# Finding the right biaxial strain in the (001) plane for a chosen band gap in SiGeO4 (P-42_1m)

We look for the biaxial strain in the (001) plane that gives SiGeO4 (P-42_1m) a band gap of 3.061 eV, within 0.020 eV. Each run is a revPBE calculation in SIESTA 5.4.2. A separate method, PBEsol, was used earlier to relax the crystal structures. Runs were possible at a fixed set of settings only. These were -1.2, 0, +1.2 and +2.4 %.

We start at 0 %. The result is 2.903 eV. The result is below the target. We need a second point to learn the direction. At +2.4 %, we get 2.658 eV.

A straight line through the last two runs hits the target at about -1.5 %. The nearest available setting is -1.2 %. It gives 3.057 eV. That is within the tolerance, and the search ends.